# Pressure required for a target melting point in AlNi (CsCl type)

The pressure at which AlNi (CsCl type) has a melting point of 2384 K (tolerance 30 K) is determined from a series of r2SCAN calculations with VASP 6.6.1. Melting was simulated with a machine-learned potential, and the result corrected to r2SCAN. Calculations are available only at 0, 4, 8 and 12 GPa.

Starting at 0 GPa, the value obtained is 2070 K.
Run 1 was placed at a boundary setting and returned a value below the target. All remaining candidates lie on one side of it. The next run, at 8 GPa, returned 2395 K.
This satisfies the tolerance for the target value 2384 K, and the search ends after two runs.